The question addressed here is which biaxial strain in the (110) plane gives ErP (rock salt) a volume per atom of 22.9 Å³, to within 0.1 Å³. Runs are carried out with PET-OMat-S in UPET 0.3.1. Runs may be carried out at 0, +1.2, +2.4 and +3.6 %, and at no other settings.

Starting at +1.2 % yields 22.5 Å³. It is known that stretching a crystal usually gives it more volume. With the present value too low, the search therefore moves to +2.4 %, which returns 22.9 Å³. That lies within tolerance of the target of 22.9 Å³, and the search stops after two runs.